# Searching among silver-doped crystals for a chosen substitution energy

Among 10 silver-doped crystals, the task is to identify a crystal whose substitution energy equals 3.12 eV within 0.40 eV. Each candidate in turn is calculated with MACE-MPA-0 in MACE 0.3.16. Earlier calculations provide the distance to the site's neighbours of each candidate, and the table below summarises them.

| candidate | crystal structure | defect | mean distance to neighbours (Å) |
|---|---|---|---|
| MgZn2O3 | P-3m1 | Ag-doped, +3% biaxial strain in the (0001) plane, cell of 24 atoms | 2.308 |
| Al8CdCu3 | Cmmm | Ag-doped, cell of 24 atoms | 2.645 |
| CaPdBr6 | R-3 | Ag-doped, cell of 32 atoms | 2.714 |
| SiO2 | P4_2/mnm | Ag-doped, cell of 24 atoms | 2.006 |
| NiB | Cmcm | Ag-doped, cell of 24 atoms | 2.289 |
| FeNi6Pt | Fm-3m | Ag-doped, cell of 32 atoms | 2.576 |
| MgZn3Cd2O6 | P3m1 | Ag-doped, cell of 36 atoms | 2.282 |
| TiSiO4 | P321 | Ag-doped, cell of 36 atoms | 2.068 |
| AlPt3 | P4/mbm | Ag-doped, cell of 32 atoms | 2.864 |
| CdSiAs2 | I-42d | Ag-doped, cell of 32 atoms | 2.594 |

Earlier results suggest a useful rule for silver-doped crystals: where the distance to the site's neighbours is larger, the substitution energy is mostly lower. The search followed this rule in choosing candidates. The first calculation is made for Ag-doped FeNi6Pt and gives 1.54 eV. The value falls short of the target, and the search therefore moves to a smaller distance to the site's neighbours. For Ag-doped NiB, with a distance to the site's neighbours of 2.289 Å, the result is 3.19 eV. The search is complete with Ag-doped NiB, which reaches 3.19 eV and so meets the target of 3.12 eV after two runs.